Search among crystals of space group P3m1 that contain sulfur for a target formation energy

Target: a formation energy of -0.677 eV/atom, within 0.030 eV/atom. Candidates: 10 crystals of space group P3m1 that contain sulfur. Each is calculated in turn with PBE in Quantum ESPRESSO.

The table lists the known mean atomic mass of each candidate.

| candidate | mean atomic mass (u) |
|---|---|
| MgZn5Se3S3 | 57.0 |
| CuInS2 | 60.6 |
| Zn6TeSe2S3 | 64.5 |
| Li4SO3 | 13.5 |
| Be3HgS4 | 44.5 |
| Cd6TeSe2S3 | 88.0 |
| Cu6TeS5 | 55.8 |
| Zn6TeS5 | 56.7 |
| Hg6TeSe2S3 | 132.1 |
| Zn3CdSe2S2 | 66.3 |

The choice of candidates relies on earlier results for crystals of space group P3m1 that contain sulfur. There, the formation energy mostly rises with the mean atomic mass. Those with a higher mean atomic mass mostly have a higher formation energy.

Hg6TeSe2S3 is calculated first. It gives -0.137 eV/atom.

Too high. The next pick is Cd6TeSe2S3, whose mean atomic mass is lower, at 88.0 u. It gives -0.579 eV/atom.

The last two results define a straight line. It reaches the target near a mean atomic mass of 78.2 u. Zn3CdSe2S2 is the nearest candidate left, at 66.3 u. It gives -0.685 eV/atom.

The tolerance is met. This crystal is the result of the search.